The task is to find the pressure at which the mean nearest-neighbour distance of W (bcc) reaches 2.6825 Å, within 0.0020 Å. EAM calculations in LAMMPS provide the answer. We can run calculations only at 0, 5, 10 and 15 GPa.

The first run, at 0 GPa, gives 2.7193 Å. The current result is too high, and pressure usually brings the atoms closer together. The search therefore tries 10 GPa next and obtains 2.6920 Å. From the last two runs, a linear estimate gives about 13.5 GPa. The closest setting is 15 GPa, and it gives 2.6824 Å. This is close enough to 2.6825 Å to meet the tolerance, so no further runs follow.